# Finding a crystal with a given density among crystals that contain oxygen

The aim is to find, among 11 crystals that contain oxygen, one with a density of 8.6 g/cm³, within a tolerance of 0.2 g/cm³. The calculations use PBEsol+D3(BJ) in SIESTA 5.4.2 and are done one candidate at a time. The following table lists the known mean atomic mass of each candidate.

```
candidate,mean atomic mass (u)
SiO2 (P3_121),20
LaAlO3 (R-3c),43
ZnGeO3 (R-3),37
GaIn3O6 (R3),51
SiO2 (I4_1/amd),20
LaLuO3 (P2_1/m),72
Ga2O3 (Cmcm),37
Si3GeO8 (Cmmm),24
Na5Li3O4 (P-43m),17
AlGa2InO6 (Cm),38
LuAl3O6 (R3),35
```

For crystals that contain oxygen, earlier results suggest that a higher mean atomic mass usually comes with a higher density, and the search follows this.

1. First we calculate SiO2 (P3_121), which gives 2.9 g/cm³.
2. Since the value falls short of the target, LaLuO3 was taken next because of its higher mean atomic mass of 72 u. The result is 8.6 g/cm³.

That matches the target of 8.6 g/cm³, so this crystal is the one sought.